To find which of 10 crystals that contain fluorine reaches a mean nearest-neighbour distance of 2.790 Å, to within 0.030 Å, the candidates go through PBEsol calculations in Quantum ESPRESSO 7.5 one at a time. What is known in advance is the mean atomic mass of each candidate, given in the following table.

```json
[
  {"candidate": "KNa3F4", "structure": "Pm-3m", "mean atomic mass (u)": 23.0},
  {"candidate": "CuGePF", "structure": "P4/mmm", "mean atomic mass (u)": 46.5},
  {"candidate": "Cs2SnF6", "structure": "Fm-3m", "mean atomic mass (u)": 55.4},
  {"candidate": "NbSF2", "structure": "P4/mmm", "mean atomic mass (u)": 40.7},
  {"candidate": "CsF", "structure": "zinc blende", "mean atomic mass (u)": 76.0},
  {"candidate": "RbBe2BO3F2", "structure": "R32", "mean atomic mass (u)": 22.3},
  {"candidate": "NaBF4", "structure": "Cmcm", "mean atomic mass (u)": 18.3},
  {"candidate": "RbNaBeF4", "structure": "P6_3", "mean atomic mass (u)": 27.6},
  {"candidate": "Li2MnF6", "structure": "P-3m1", "mean atomic mass (u)": 20.3},
  {"candidate": "La4N3F3", "structure": "P2/m", "mean atomic mass (u)": 65.5}
]
```

Among crystals that contain fluorine, a higher mean atomic mass has mostly gone with a larger mean nearest-neighbour distance in earlier results, and the search uses this to pick candidates. The search starts with RbBe2BO3F2, whose mean nearest-neighbour distance turns out to be 1.609 Å. The result lies below the target. We move to a crystal with a higher mean atomic mass, CsF (76.0 u), and get 2.811 Å. That matches the target of 2.790 Å within the tolerance, so the search ends with this crystal.